This search covers 12 crystals that contain potassium. We seek a longitudinal speed of sound of 4.34 km/s within 0.06 km/s. Each candidate is calculated in turn with PBEsol in VASP 6.6.1. Earlier calculations give the mean nearest-neighbour distance of each candidate:

```
candidate                 mean nearest-neighbour distance (Å)
KNaPdH4 (I-4m2)                                          1.94
K8Te3Se (Pm-3m)                                          3.40
K2AlF5 (P4/mmm)                                          2.06
K2NiO2 (I4/mmm)                                          2.09
KLi3I4 (Pm-3m)                                           3.15
K2NbBiO6 (Fm-3m)                                         2.17
K3NaBr4 (Pm-3m)                                          3.22
KNaAl2Te4 (I422)                                         2.84
K2Mg2SbAs (Imma)                                         3.01
KNa2Sb (Heusler)                                         3.33
KSnF3 (cubic perovskite)                                 2.52
K3LiI4 (Pm-3m)                                           3.41
```

Earlier results for crystals that contain potassium show that a larger mean nearest-neighbour distance mostly goes with a lower longitudinal speed of sound. This guides the choice.

For K8Te3Se, the first candidate, the longitudinal speed of sound is 3.13 km/s.

Since this is too low, a crystal with a smaller mean nearest-neighbour distance is taken next: KNaAl2Te4, with a mean nearest-neighbour distance of 2.84 Å, which gives 3.07 km/s.

The value for KNaAl2Te4 moved away from the target. Thus mean nearest-neighbour distance is not the only factor. We go on. Since the value is too low, we try K2NbBiO6. Its mean nearest-neighbour distance of 2.17 Å is smaller. The result is 6.90 km/s.

By a straight line through the last two points, the target lies near a mean nearest-neighbour distance of 2.62 Å. We take KSnF3, with 2.52 Å, and obtain 4.30 km/s.

The result is close enough to 4.34 km/s, so this is the crystal looked for.